# Which of the crystals that contain silicon had the wanted band gap

Among 9 crystals that contain silicon, one was sought with a band gap of 5.240 eV, within 0.200 eV. The HSEsol calculations, run in the unnamed code, took one candidate at a time. All crystal structures had been relaxed beforehand using PBE.

Each candidate's mean atomic mass was already available and is listed below.

```json
[
  {"candidate": "SiGe", "structure": "zinc blende", "mean atomic mass (u)": 50},
  {"candidate": "HfSi2Ge3", "structure": "Cm", "mean atomic mass (u)": 75},
  {"candidate": "Si5GeN8", "structure": "Pm", "mean atomic mass (u)": 23},
  {"candidate": "SiGe3", "structure": "P2/m", "mean atomic mass (u)": 61},
  {"candidate": "La2NiSiO6", "structure": "P-1", "mean atomic mass (u)": 46},
  {"candidate": "Hf3Si3N8", "structure": "P-6", "mean atomic mass (u)": 52},
  {"candidate": "Si2SnCO8", "structure": "Cmmm", "mean atomic mass (u)": 26},
  {"candidate": "AlGaSiO5", "structure": "Pc", "mean atomic mass (u)": 26},
  {"candidate": "MgZnSi2O6", "structure": "R3", "mean atomic mass (u)": 24}
]
```

The choice of candidates drew on a pattern seen earlier in crystals that contain silicon: where the mean atomic mass was higher, the band gap was mostly smaller.

The calculation for SiGe, the first candidate, gave 1.096 eV.

With the result too low, the next pick was Si5GeN8, whose mean atomic mass was lower at 23 u. It gave 5.345 eV.

With that result, the search had found its crystal after two runs.